The volume per atom of GaSb (wurtzite) is to be brought to 28.008 Å³, within 0.060 Å³, by varying the biaxial strain in the (10-10) plane. Each run is an r2SCAN calculation in VASP 6.6.1. Only the settings -3, -2, -1 and 0 % are available for runs.

At 0 % the first run gives 28.814 Å³. So far the value is too high, and stretching a crystal usually gives it more volume. Hence the next run uses −2 %. Result: 28.003 Å³.

The target 28.008 Å³ is met within the tolerance, and the search ends. Interpolation between the runs puts exactly 28.008 Å³ at about −1.99 %.